We ask at which biaxial strain in the (100) plane the band gap of AlGaB2N4 (Cm) reaches 4.026 eV, within 0.006 eV. We answer this with LDA calculations in CP2K 2026.2. The geometries come from an earlier relaxation with r2SCAN. Calculations are available only at -3, -2, -1 and 0 %.

We begin with 0 %, which gives 4.069 eV. Starting from the end of the range gives a value that exceeds the target. All remaining settings lie on one side. The next choice is -1 %, giving 4.065 eV. The direction is correct and the distance is not yet sufficient. A run at -3 % returns 3.939 eV. The last two runs define a straight line. This line meets the target at about -1.6 %. We use -2 %, the nearest available setting, and obtain 4.029 eV. This agrees with the target within the tolerance, and the search ends.